For CaSn2PbO6 (Amm2), the pressure is sought at which the volume per atom equals 13.29 Å³ to within 0.04 Å³. Each run uses PBE in VASP. Calculations are available only at 0, 2, 4 and 8 GPa.

At 2 GPa, the first run yields 13.46 Å³. Given that pressure lowers the volume per atom and that the present value is too high, the next run uses 4 GPa. Its result is 13.27 Å³.

This meets the target of 13.29 Å³ within the tolerance, and no further runs are needed. An exact value of 13.29 Å³ corresponds, by interpolation between the runs, to about 3.79 GPa.